## Searching crystals of space group P-4m2 for a target effective electron mass

Which of 11 crystals of space group P-4m2 has an effective electron mass of 0.48 mₑ, within 0.02 mₑ? We calculated the effective electron mass for one candidate at a time with PBEsol in Quantum ESPRESSO.

The table gives the band gap of each candidate, taken from earlier calculations.

| candidate | band gap (eV) |
|---|---|
| CsKMgTe2 | 1.29 |
| Zr3TiO8 | 2.33 |
| Zr3HfO8 | 4.10 |
| ScAl2Ga3N6 | 2.35 |
| Al4As3P | 1.22 |
| CdPbTe2 | 0.47 |
| In6AsP5 | 0.37 |
| Rb4Al3GaO8 | 3.18 |
| KLiH2S2 | 2.97 |
| TiGeO4 | 2.04 |
| Be2TeSe | 1.67 |

The choice is guided by earlier results for crystals of space group P-4m2: in these, a larger band gap usually comes with a larger effective electron mass. The search starts with In6AsP5, giving 0.03 mₑ. Too low. A larger band gap should help, so TiGeO4 (2.04 eV) comes next, giving 0.37 mₑ. Linearly, the target should lie at a band gap of about 2.58 eV. The nearest remaining crystal is ScAl2Ga3N6 (2.35 eV), which gives 0.28 mₑ. ScAl2Ga3N6 does not follow the rule of thumb: its result lies further from the target, so the band gap alone is not enough. We continued. Since the value falls short, we chose KLiH2S2, with a larger band gap of 2.97 eV, and obtained 0.48 mₑ. That identifies the crystal sought, and no further candidates are needed.